This search covers 12 crystals that contain lead. We seek an effective hole mass of 1.450 mₑ within 0.050 mₑ. Each candidate is calculated in turn with PBE in GPAW.

The band gap of the candidates, from earlier calculations, is listed below.

| candidate | structure | band gap (eV) |
|---|---|---|
| Sn3Pb4Te7 | C2/m | 0.431 |
| Cs2SrPbF6 | Fm-3m | 4.840 |
| CdPbSe2 | P-4m2 | 0.743 |
| Zn5PbS6 | P3m1 | 0.705 |
| Pb2BrClF2 | P4mm | 3.000 |
| Ag2SnPbSe4 | I-4 | 0.489 |
| HfAg4SnPb2Se8 | C2 | 0.687 |
| Zn3Pb5SeS7 | P3m1 | 0.731 |
| Pb2SbBr | P3m1 | 0.396 |
| Ba2TiPbO6 | Fm-3m | 1.370 |
| GePb3Te2SeS | Pmm2 | 0.561 |
| MgSn2Pb2Te2Se3 | Cm | 0.408 |

This trend holds for crystals that contain lead in earlier results: a larger band gap mostly means a larger effective hole mass. It guides the next choice. We start with MgSn2Pb2Te2Se3. It gives 0.142 mₑ. Since the value is too low, we try Pb2BrClF2. Its band gap of 3.000 eV is larger. The result is 1.435 mₑ. This is the crystal sought. In total, two runs were made.